Among 9 crystals of space group Fmm2 that contain nitrogen, which one reaches a lattice parameter a of 7.29 Å within 0.06 Å? The lattice parameter a is calculated for a single candidate at a time, using PBEsol in Quantum ESPRESSO. The table below lists the known mean atomic mass of each candidate.

```
candidate     mean atomic mass (u)
TaNb7N8                         59
Y2Sc4GaInN8                     41
Rb2Ti2Cu2PN3                    47
W8SiCN6                        100
Hf4TaNb2VN8                     78
Rb2Ti2Cu2P3N                    50
TaW7N8                          99
Ta4C3N                          97
WMo3N4                          66
```

To choose the next candidate, we rely on a trend seen in earlier results for crystals of space group Fmm2 that contain nitrogen: a higher mean atomic mass mostly comes with a smaller lattice parameter a. The first candidate is TaNb7N8, and its lattice parameter a comes out as 5.86 Å. The value is too low. Rb2Ti2Cu2PN3 has a lower mean atomic mass, namely 47 u, so it comes next, giving 7.31 Å. This is the crystal we were looking for, and the search ends here.